Finding the biaxial strain in the (001) plane that gives AlGa2As2P (Cm) a chosen in-plane stress

Let's find the biaxial strain in the (001) plane at which the in-plane stress of AlGa2As2P (Cm) hits -1.82 GPa, within 0.20 GPa. We use tblite with GFN1-xTB for each run. The settings we can run are -2, -1, +1 and +2 %, and those are the only ones available to us.

We begin at -2 %, which gives -2.30 GPa. The result is too low. It helps to recall that more stretching needs more tensile stress. Following that, we try +1 %, which gives 1.01 GPa. The target lies between the results at -2 % and +1 %, so we try -1 %, which sits between them. It gives -1.11 GPa. No setting hits the target here. The neighbours -2 % and -1 % bracket -1.82 GPa, yet both miss by more than the tolerance. The nearest result comes from -2 %, at -2.30 GPa, and a straight line between the two puts the crossing near -1.6 %.